Which of 11 crystals that contain oxygen has a band gap of 1.364 eV, within 0.200 eV? The band gap is calculated with r2SCAN in the unnamed code, one candidate at a time.

The table lists the mean nearest-neighbour distance of each candidate, as obtained in earlier calculations.

\begin{tabular}{lrr}
\hline
candidate & structure & mean nearest-neighbour distance (Å) \\
\hline
HfTi2RuO8 & Pm & 1.964 \\
BaTi2PbO6 & Pmm2 & 2.030 \\
Li8GeO6 & P6\_3cm & 1.877 \\
Mg2Nb2O7 & C2/m & 1.887 \\
Ba2ZrHfO6 & P4/mmm & 2.265 \\
MoO2 & fluorite & 2.132 \\
Sr2SeSO6 & Pm & 1.818 \\
Mg2CdHg3O6 & R3 & 2.063 \\
SrCaTa2O6 & I-42m & 2.132 \\
MgNb2Pb3O9 & P-3m1 & 2.129 \\
BaNb2Al2Pb3O12 & I4mm & 2.094 \\
\hline
\end{tabular}

For crystals that contain oxygen, earlier results link a larger mean nearest-neighbour distance mostly to a smaller band gap. The search uses this to choose candidates.

1. BaTi2PbO6 comes first and gives 2.452 eV.
2. The result is too high, so MgNb2Pb3O9 follows, with a larger mean nearest-neighbour distance of 2.129 Å. It yields 3.109 eV.
3. The result for MgNb2Pb3O9 goes the wrong way, showing that mean nearest-neighbour distance is not all that counts. The search continues. To bring the value down, MoO2 with a larger mean nearest-neighbour distance (2.132 Å) is calculated next: 1.334 eV.

The result is within the tolerance, and this crystal is the one sought.